Finding the share of Si replaced by Al that gives HfTiSi2 (P2_1/m) a chosen lattice parameter b

This entry seeks the share of Si replaced by Al at which HfTiSi2 (P2_1/m) has a lattice parameter b of 3.645 Å. A deviation of 0.003 Å is accepted. The runs use PET-MAD-S 1.6 in UPET. Each run must use one of the settings 0, 6.25, 12.5 and 25 %.

At 12.5 % the result is 3.680 Å. The value is too high. One run gives no direction. The second run, at 25 %, yields 3.708 Å. The value moved away from the target. A run at 6.25 %, on the other side, is made next. Its result is 3.660 Å. The last two runs define a straight line. It meets the target at about 0.4 %. At 0 %, the nearest setting, the value is 3.643 Å. The result matches the target of 3.645 Å within the tolerance. The search stops after four runs.